Below, the strain along [001] under uniaxial stress is varied for SiO2 (rutile) until its birefringence lies within 0.0020 of 0.0703. The calculations were done in Quantum ESPRESSO 7.5 with PBEsol. Results can be looked up for the settings 0, +1.5, +3 and +4.5 %, but not for any intermediate setting.

At 0 %, the first run gives 0.0475. With the first run at the edge of the range and its value too low, there is just one direction left. We continue with +3 % and obtain 0.0690. With this result the target of 0.0703 is met, and the search ends.